### Si2GeN4 (P2_1/m): the biaxial strain in the (010) plane at which a target strain normal to the plane is reached

The question is at which biaxial strain in the (010) plane the strain normal to the plane of Si2GeN4 (P2_1/m) reaches 0.41 %, within 0.04 %. It is answered by PBEsol calculations in VASP 6.6.1. No settings other than -1, -0.5, +0.5 and +1 % are accessible for the runs.

A first run at -0.5 % gives 0.21 %. Because a crystal that is stretched in a plane usually gets thinner across it, a value that is too low indicates on which side the next setting should lie. The setting -1 % was taken and yielded 0.44 %.

The result lies close enough to the target, and no further runs are needed. In total, two runs were made. Between the runs, interpolation gives about -0.935 % for exactly 0.41 %.